In this example we wanted to know at which number of layers the electron affinity of MoSe2 (P6_3/mmc) reached 3.331 eV, within 0.020 eV. We answered this with HSE06@PBE calculations in GPAW 26.7.0. We did not relax the structures in this step. They had already been relaxed with PBE+D3(BJ). We could only run calculations at 1, 2, 3 and 5 layers, so we limited the search to these settings.

As a starting point we chose 5 layers. The result was 3.786 eV. We had started at one end of the range, and the result there was already too high. Because no setting lay further out on that side, the search could only continue in the other direction. The next run used 3 layers and returned 3.713 eV. We had moved the right way but not far enough. The next run, further on at 2 layers, gave 3.610 eV. That step was in the right direction but too short, so we continued to 1 layer. It gave 3.334 eV. The value lay within the tolerance, and the search was complete after four runs.